**Locating a required Young's modulus among crystals that contain oxygen**

From a set of 12 crystals that contain oxygen, a crystal with a Young's modulus of 158 GPa, within 7 GPa, is to be found. For this, MACE-MPA-0 calculations in MACE 0.3.16 are carried out on one candidate after another. The following table gives, for each candidate, the volume per atom taken from earlier calculations.

| candidate | structure | volume per atom (Å³) |
|---|---|---|
| Zn3SeO2 | Imm2 | 15.28 |
| Y2SeO2 | P-3m1 | 17.65 |
| In2Cd2O5 | P6_3/mmc | 15.34 |
| Ba2CaTa3O9 | P4/mmm | 13.73 |
| Nb2GeO6 | R3 | 14.09 |
| CaTiSO2 | P3m1 | 14.17 |
| HfTi2VO8 | Pmmm | 11.15 |
| Gd2SeO2 | P-3m1 | 18.22 |
| MgSeO | R3m | 16.44 |
| NiSnBi2O6 | R3 | 13.52 |
| Sn2As2O7 | P2_1/c | 17.72 |
| Ti2N2O | Cc | 10.66 |

In earlier results for crystals that contain oxygen, the volumes per atom and Young's moduli mostly move in opposite directions: a larger volume per atom goes with a lower Young's modulus. The search draws on this. The first candidate is MgSeO, with a calculated Young's modulus of 56 GPa. The result lies below the target. Moving to a smaller volume per atom, the next candidate is NiSnBi2O6 (13.52 Å³), which gives 125 GPa. This is below the target, so a crystal with a smaller volume per atom is taken next. The choice is HfTi2VO8, whose volume per atom is 11.15 Å³, and it gives 237 GPa. This concludes the search without a suitable crystal. The computed values, read together with the search rule, indicate that the wanted volume per atom lies between 11.15 Å³ and 13.52 Å³. The list of untried candidates contains none in that range. The nearest result was 125 GPa, found for NiSnBi2O6.